# Control of density in HfSiO4 (P2_1) by biaxial strain in the (001) plane

Using MACE-MPA-0 in MACE 0.3.16, runs at several settings of the biaxial strain in the (001) plane are made until the density of HfSiO4 (P2_1) lies within 0.01 g/cm³ of 3.73 g/cm³. Calculations are available only at -3, -2, -1 and 0 %.

At 0 %, the first run yields 3.67 g/cm³. Given that stretching a crystal usually lowers its density and that the present value is too low, the next run uses -1 %. Its result is 3.73 g/cm³. The target is reached at -1 %, where the value is 3.73 g/cm³. In total, two runs were made.